**Progress on adjusting biaxial strain in the (001) plane to bring the minimum direct gap of Si3Ge3N8 (Pm) to a target value**

For Si3Ge3N8 (Pm), the task is to tune the biaxial strain in the (001) plane until the minimum direct gap is 3.28 eV, within 0.01 eV. Each setting is calculated with PBEsol in VASP. The setup allows runs at -1.5, -0.75, 0, +0.75 and +1.5 % only, and nothing in between.

A first run at +1.5 % yields 3.19 eV. The first run already used the setting at the end of the range, and its value came out too low. Only settings on one side remain, so the next run used +0.75 %, which gave 3.28 eV. This lies close enough to the target value of 3.28 eV, so no further runs are needed.